We determine the thickness of a film with (100) faces at which the work function of Zr2Au (I4/mmm) reaches 3.651 eV, within 0.010 eV, using PBE calculations in the unnamed code. Calculations are available only at 5, 6.6, 8.3 and 9.9 Å.

The first run, at 9.9 Å, gives 3.441 eV. Because the first run, at the end of the range, produced a value below the target, the search continued on the only side left. The run at 6.6 Å gave 3.537 eV.

Since the last step approached the target without reaching it, we go further, to 5 Å, and obtain 3.652 eV. This value falls within the tolerance, and no further runs are needed.

The runs described above are listed below in the order in which they were made.

| thickness (Å) | work function (eV) |
|---|---|
| 9.9 | 3.441 |
| 6.6 | 3.537 |
| 5 | 3.652 |